**The strain along [0001] under uniaxial stress at which AlIn2N3 (P-3m1) reaches the wanted band gap**

The question was at which strain along [0001] under uniaxial stress the band gap of AlIn2N3 (P-3m1) reaches 1.262 eV, to within 0.010 eV. I've tried to answer it with revPBE calculations in SIESTA. The crystal structures themselves come from an earlier relaxation with PBEsol. We can run at -2.4, -1.2, 0, +1.2 and +2.4 %, but not at anything in between or beyond those.

To begin with I did a run at 0 % and got 1.230 eV. Since the result is below the target and one run says nothing about the direction, I ran a second calculation at +2.4 %, which came to 0.990 eV. That was the wrong direction. Going to the other side, at −1.2 %, gave 1.267 eV. That falls within the tolerance, so no further runs were needed. Exactly 1.262 eV would, by interpolation between the runs, correspond to about −1.04 %.

All the runs are set out below in chronological order.

| strain (%) | band gap (eV) |
|---|---|
| 0 | 1.230 |
| 2.4 | 0.990 |
| −1.2 | 1.267 |